## Search over biaxial strain in the (0001) plane for a prescribed density in Al2Ga3SbAs4 (R3m)

The aim is to find the biaxial strain in the (0001) plane at which the density of Al2Ga3SbAs4 (R3m) equals 4.480 g/cm³ to within 0.007 g/cm³. Calculations were performed with SevenNet-l3i5 in SevenNet. Calculations are available only at 0, +0.8, +1.6 and +2.4 %.

The first run, at 0 %, gives 4.575 g/cm³.

The value obtained so far is too high, and stretching a crystal usually lowers its density. The search therefore moved to +1.6 %, where the result is 4.480 g/cm³.

The deviation from the target of 4.480 g/cm³ is within the tolerance, and the search ends after two runs.